# Which thickness of a film with (11-20) faces sets the band gap of MgZn2O3 (P3m1) to a given value

Question: at what thickness of a film with (11-20) faces does the band gap of MgZn2O3 (P3m1) reach 1.92 eV, within 0.02 eV? I answered this with PBE calculations in the unnamed plane-wave code. There are no runs outside 4.9, 6.5, 8.2 and 9.8 Å, so intermediate settings cannot be checked.

A first run at 9.8 Å yields 1.59 eV.

Too low at the extreme setting means the remaining settings are all on one side. The next run uses 6.5 Å and returns 1.82 eV.

Right direction, too short. Going further, to 4.9 Å, gives 1.92 eV.

This meets the target within the tolerance. Total: three runs.